The volume per atom is varied until the pressure of Be (diamond), calculated with BLYP in the unnamed code, lies within 0.3 GPa of -0.1 GPa. The choice is limited to 14.13, 14.745, 15.359, 15.973 and 16.588 Å³, since runs are possible only there.

The search starts at 14.745 Å³, which gives 1.7 GPa.

So far the result is too high, and a smaller volume means a higher pressure. The search therefore continues with 15.973 Å³, giving -1.4 GPa.

The last two runs, joined by a straight line, point to about 15.46 Å³. At 15.359 Å³, the nearest available setting, the value is 0.0 GPa.

This meets the target of -0.1 GPa within the tolerance after three runs.

The table below lists all runs in the order in which they were made.

| volume per atom (Å³) | pressure (GPa) |
|---|---|
| 14.745 | 1.7 |
| 15.973 | -1.4 |
| 15.359 | 0.0 |